Tuning the mean nearest-neighbour distance of MgZn2O3 (P3m1) by biaxial strain in the (0001) plane

The aim is to find the biaxial strain in the (0001) plane that brings the mean nearest-neighbour distance of MgZn2O3 (P3m1) to 2.011 Å within 0.001 Å, using SevenNet-l3i5 calculations performed in SevenNet. The available runs are restricted to the settings 0, +0.75, +1.5 and +2.25 %.

Starting at 0 %, the calculation returns 1.999 Å. The last value was too low. Because stretching a crystal usually moves its atoms apart, the search continued at +0.75 %, where the value is 2.005 Å. Drawing a straight line through the two most recent results gives about +1.50 % for the target. The run at +1.5 %, the nearest available setting, gives 2.011 Å. With this result the target of 2.011 Å is met within the tolerance, and the search ends.